For BaTiO3 (cubic perovskite), the question is what biaxial strain in the (001) plane gives a mean nearest-neighbour distance of 2.108 Å, within 0.002 Å. Runs at different settings were calculated in SIESTA with LDA. No settings other than -2.4, -1.6, -0.8 and 0 % can be used in the calculations.

A first run is made at -0.8 %, and it gives 2.124 Å. Because stretching a crystal usually moves its atoms apart, and the value at this point is too high, it makes sense to move to -1.6 %. This run gave 2.113 Å. The direction was right, but the step was not large enough, so -2.4 % is tried next and gives 2.101 Å. In the end, no setting meets the tolerance. The target of 2.108 Å is bracketed by the neighbouring settings -2.4 % and -1.6 %, of which -1.6 % is closer, giving 2.113 Å. If the result changes linearly between them, the target would be reached at about -1.93 %.